The aim is to find, among 10 crystals that contain silicon, one with a maximum zone-centre phonon frequency without LO shift of 385.3 cm⁻¹ within 10.0 cm⁻¹. Candidates are calculated one after the other with PET-OMat-S in UPET. The table below gives the known mean atomic mass of every candidate.

| candidate | structure | mean atomic mass (u) |
|---|---|---|
| Si3Pb5 | R3m | 140.03 |
| Si2Ge3Sn2C | Amm2 | 65.44 |
| HfNbSi2 | Immm | 81.89 |
| LaCu2Si | R-3m | 73.52 |
| Zr2TiWSi4 | Pmm2 | 65.81 |
| Hf2SiPbO8 | Pm | 60.02 |
| ZrNbSi2 | Pmmm | 60.08 |
| Si3As4 | P31c | 54.85 |
| ZrHf2TiSi4 | Pmm2 | 76.05 |
| ZrWSi4 | F222 | 64.57 |

Among crystals that contain silicon, a higher mean atomic mass has mostly gone with a lower maximum zone-centre phonon frequency without LO shift in earlier results, and the search uses this as a guide. The search begins with HfNbSi2. Its maximum zone-centre phonon frequency without LO shift is 362.7 cm⁻¹. This is too low, so a crystal with a lower mean atomic mass is next: LaCu2Si, with a mean atomic mass of 73.52 u. It gives 308.5 cm⁻¹. Contrary to the rule of thumb, LaCu2Si lies further from the target. The mean atomic mass alone does not decide the result, and the search goes on. Being below the target, this calls for a lower mean atomic mass. ZrNbSi2, at 60.08 u, gives 388.7 cm⁻¹. The crystal matches the target value 385.3 cm⁻¹ within the tolerance, which ends the search.